Screening crystals of four elements for a set refractive index

The task: find, among 12 crystals of four elements, a crystal whose refractive index comes within 0.040 of 1.526. The unnamed code computes one candidate after the other with r2SCAN. Earlier work has calculated the minimum direct gap for all candidates. The table lists them.

| candidate | minimum direct gap (eV) |
|---|---|
| CsPH2O4 (P2_1/m) | 6.09 |
| YScCO (P6_3mc) | 1.61 |
| KNa2SbS4 (I-42m) | 2.50 |
| K2Li2GeSe4 (Fddd) | 1.92 |
| KNaNb2O6 (R3m) | 2.77 |
| GeSnSeS3 (P1) | 2.35 |
| MgSiAsP (I2_12_12_1) | 1.56 |
| MgHfIn2O6 (P-3m1) | 1.94 |
| Ba2CuO2F (R-3m) | 2.55 |
| Ag5PS4Cl2 (Amm2) | 2.12 |
| ZrTiCo2As2 (P-4m2) | 1.49 |
| Ba3SrNb2O9 (P-3m1) | 3.51 |

Among crystals of four elements, a larger minimum direct gap mostly goes with a lower refractive index, according to earlier results. The search uses this to pick its next candidate.

Ba3SrNb2O9 goes first, with a refractive index of 2.056. To bring the value down, we try CsPH2O4, with a minimum direct gap of 6.09 eV, which is larger. It returns 1.529. This crystal fits the target, and the search finishes after two runs.